### Matching a wanted volume per atom in Al6Sb3As2P (P3m1) by changing the biaxial strain in the (0001) plane

The task is to find the biaxial strain in the (0001) plane at which Al6Sb3As2P (P3m1) has a volume per atom of 25.459 Å³, within 0.040 Å³. I use PBEsol calculations in the unnamed code for it. Keep in mind that the setup allows 0, +0.75, +1.5 and +2.25 % and nothing else.

The first run, at +2.25 %, gives 26.310 Å³. The value so far is too high. Since stretching a crystal usually gives it more volume, I move to +1.5 %, which gives 26.027 Å³.

A straight line through the last two runs reaches the target at about -0.01 %. The nearest setting available is 0 %, and it gives 25.465 Å³. That is within the tolerance, and the search stops here.